Using LDA in CP2K 2026.2, the transverse strain of Mo4Te7Se (P3m1) is calculated at several values of the strain along [1-100] under uniaxial stress until it comes to −0.113 %, within 0.020 %. The calculations are limited to -1, -0.5, +0.5 and +1 %, and no other settings are possible.

We start at −1 % and obtain 0.228 %.

So far the result is too high. From physics we know that a crystal that is stretched in one direction usually shrinks across it. Following that, the next run is at −0.5 %, which gives 0.110 %.

The linear estimate from the last two runs is about +0.44 %. The nearest setting that can be used is +0.5 %. It gives −0.114 %.

With this, the target −0.113 % is met within the tolerance. The search is complete.